The question here is at which biaxial strain in the (100) plane the band gap of Al2GaInN4 (P-42m) comes within 0.030 eV of 3.187 eV. I answered it with HSE06@PBE calculations in GPAW. I had relaxed the crystal structures with LDA before these calculations. My runs can be set up at 0, +1.5, +3 and +4.5 % and nowhere else.

At +4.5 %, the first run gives 2.801 eV.
The first run was at an extreme setting and gave a value that was too low. Only settings on one side of it remain, so I continued with +3 %, which gives 2.941 eV.
The linear estimate from the last two runs is about +0.4 %. I used 0 %, the nearest setting available, and it gives 3.259 eV.
The target lies between the results at 0 % and +3 %, so I ran +1.5 %, which lies between them. It gives 3.091 eV.
The search ends here without a match. 0 % and +1.5 % are neighbours among the available settings, and 3.187 eV lies between their results. Neither result is within the tolerance. Of the two, 0 % comes closest with 3.259 eV. A linear interpolation places the target at about +0.6 %.